This section reports on a search for the biaxial strain in its plane at which TaS2 (single layer) attains a film height of 3.023 Å, with a tolerance of 0.004 Å. All runs use PBEsol in Quantum ESPRESSO. Calculations can be carried out only at the following settings: 0, +0.75, +1.5 and +3 %.

The initial run was made at 0 % and produced 3.066 Å.

The first run used the setting at one end of the range, and its value came out too high. That leaves only the settings on one side, so +1.5 % is tried next. It gives 3.022 Å.

The search is therefore complete, having required two runs in total.